The aim is to find, among 15 crystals of three elements, one with a formation energy of −1.1568 eV/atom to within 0.0400 eV/atom. Each candidate was calculated in turn with r2SCAN in the unnamed plane-wave code.

Previous calculations provide the mean nearest-neighbour distance for every candidate, listed below.

| candidate | mean nearest-neighbour distance (Å) |
|---|---|
| Th2SiGe (Pmc2_1) | 2.9373 |
| AlB3N4 (P6_3mc) | 1.6174 |
| Co2Ni3Si10 (I4/mmm) | 2.2906 |
| Ta2Al5Ru (P4/mmm) | 2.7111 |
| V2AlC (R3m) | 2.1857 |
| Nb4P3C (P3m1) | 2.4407 |
| In2AsP (Cm) | 2.5801 |
| GaIn6P7 (R3m) | 2.5123 |
| Sc3AlC (Pm-3m) | 2.4377 |
| TaNbMo2 (Cmm2) | 2.7141 |
| CuAgSn8 (C222) | 2.7933 |
| CuBiO2 (R-3m) | 1.9507 |
| WMo2Sn6 (C222) | 2.8971 |
| HfCuN2 (I4_1/amd) | 2.1279 |
| Ta2MoN3 (P-6) | 2.0646 |

Among earlier results for crystals of three elements, those with a larger mean nearest-neighbour distance mostly have a higher formation energy, which guides the choice here.

The search starts with CuBiO2, giving −0.8753 eV/atom.

The value is too high, so the next candidate, AlB3N4, has a smaller mean nearest-neighbour distance (1.6174 Å). It yields −1.1596 eV/atom.

This meets the target of −1.1568 eV/atom, so it is the crystal in question.